Goal: among 13 crystals of the CsCl type, find one with a density of 3.5 g/cm³ (tolerance 0.4 g/cm³). Each candidate is calculated separately in SIESTA 5.4.2 at the vdW-DF-cx level. For each candidate the table gives the mean atomic mass, which is known beforehand.

```
candidate	mean atomic mass (u)
TiOs	119.0
CoRu	80.0
ZrOs	140.7
ZrRh	97.1
LaMg	81.6
RbCl	60.5
RuMo	98.5
ZnCu	64.5
AgF	63.4
AlIr	109.6
CsF	76.0
HfOs	184.4
LuAg	141.4
```

Guide for the choice: in earlier results for crystals of the CsCl type, mean atomic mass and density mostly rise together.

The first calculation, for TiOs, gives 13.7 g/cm³. Since the value is too high, a crystal with a lower mean atomic mass is chosen next. This is RbCl, with 60.5 u, and it gives 3.5 g/cm³. Match found. The search ends with this crystal.